We run VASP with r2SCAN on Ti2SiGe (C2/m) and change the biaxial strain in the (100) plane until the in-plane stress lands on −1.484 GPa, within 0.100 GPa. Here the calculations cover -1, -0.5, +0.5 and +1 % and no other settings.

We start at +1 % and get 1.229 GPa. Right now we are too high. Here the physics helps: more stretching needs more tensile stress. That points us to −0.5 %, which gives −0.766 GPa. If we draw a straight line through the last two points, it reaches the target near −1.04 %. We run the closest available setting, −1 %, and get −1.541 GPa. We now hit −1.484 GPa within the tolerance, which finishes the search after three runs.